For Li2Mn3CdO8 (R-3m), the mean nearest-neighbour distance depends on the biaxial strain in the (11-20) plane. Runs with PBE in the unnamed plane-wave code find the biaxial strain in the (11-20) plane that gives 1.9123 Å, within 0.0010 Å. The available settings are -3, -1.5, 0, +1.5 and +3 %. No other setting can be run.

Run 1 is at 0 %. It gives 1.9197 Å.

Result so far: too high. From physics, stretching a crystal usually moves its atoms apart. The search therefore continues with -1.5 %, which gives 1.9116 Å. The result is close enough to the target. No further run is needed.